Goal: find, among 10 crystals that contain niobium, a crystal whose formation energy is −0.4472 eV/atom within 0.0400 eV/atom. Calculations use PBE+rVV10L in VASP, one candidate at a time.

Previous calculations give these mean nearest-neighbour distances for the candidates.

```
candidate,structure,mean nearest-neighbour distance (Å)
NbC,WC type,2.2711
Ta2Nb3,R-3m,2.8238
HfNbC2,P4/mmm,2.2775
NbV2WGe8,Pmmm,2.6850
TaNbP2,P-6m2,2.5410
NbN,rock salt,2.2045
NbPd3,I4/mmm,2.7682
HfNbO4,P-4m2,2.0631
NbSi2,P6_422,2.5887
NbN,NiAs type,2.2245
```

Previous data on crystals that contain niobium link a larger mean nearest-neighbour distance to a higher formation energy in most cases, and that steers which candidate comes next. A first calculation on HfNbC2 returns −0.7944 eV/atom. The result lies below the target, so the search moves to a larger mean nearest-neighbour distance. TaNbP2, at 2.5410 Å, gives −0.9965 eV/atom. Moving on, since the result for TaNbP2 went away from the target and does not fit the tendency. The mean nearest-neighbour distance does not settle everything. With the value too low, NbPd3 comes next for its larger mean nearest-neighbour distance of 2.7682 Å, and it gives −0.4429 eV/atom. Close enough to −0.4472 eV/atom. This crystal is the one, found after three runs.